For Ga3InTe4 (P3m1), I searched for the biaxial strain in the (0001) plane that gives a volume per atom of 30.8 Å³ within 0.1 Å³, using PBE+D3(BJ) in VASP. Only -1.6, -0.8, 0, +0.8 and +1.6 % can be run, and nothing in between.

First run, at -1.6 %: 30.5 Å³. Current result: too low. Stretching a crystal usually gives it more volume, so the correction points one way, and 0 % is the next run. It gives 31.1 Å³. Fitting a line through the last two results puts the target near -0.80 %. I ran the nearest setting, -0.8 %: 30.8 Å³. This meets the target within the tolerance. Total: three runs.